Calculations with PBEsol in VASP 6.6.1 are made one candidate at a time, to find which of 12 point defects in crystals that contain gallium has a maximum gap near the Fermi level of 2.9 eV, within 0.1 eV. Each candidate's distance to the site's neighbours has been calculated before, and the values are listed below.

| candidate | crystal structure | defect | mean distance to neighbours (Å) |
|---|---|---|---|
| Al3Ga3As4P2 | P3m1 | Sn-doped, cell of 36 atoms | 2.60 |
| GaAl3N4 | P3m1 | O-doped, +3% biaxial strain in the (0001) plane, cell of 32 atoms | 2.02 |
| AlGaInAs3 | P3m1 | Se-doped, cell of 24 atoms | 2.66 |
| AlGaInSb3 | Imm2 | 6.67% Ge | 2.53 |
| ScAl6GaN8 | C2/m | 12.5% C | 2.07 |
| AlGaInP3 | P3m1 | Sn-doped, cell of 24 atoms | 2.52 |
| Al2GaB2N5 | Cm | 25% Mg | 2.00 |
| AlGa4AsP4 | R3m | Pb-doped, cell of 30 atoms | 2.66 |
| MgScGaO4 | R3m | Al-doped, cell of 28 atoms | 1.80 |
| Ga3InO6 | R3 | Al-doped, cell of 40 atoms | 1.96 |
| GaInP2 | R3m | Zn-doped, cell of 32 atoms | 2.34 |
| Ti2GaCuO6 | R3 | Mn-doped, cell of 40 atoms | 2.04 |

Among point defects in crystals that contain gallium, a larger distance to the site's neighbours has mostly gone together with a smaller maximum gap near the Fermi level in earlier results, and that pattern guides the search.

To begin, Se-doped AlGaInAs3 is calculated. Its maximum gap near the Fermi level is 0.2 eV. To bring the value up, a crystal with a smaller distance to the site's neighbours is chosen: Al-doped MgScGaO4, at 1.80 Å. It gives 2.9 eV. This is the crystal the search was looking for, found after two runs.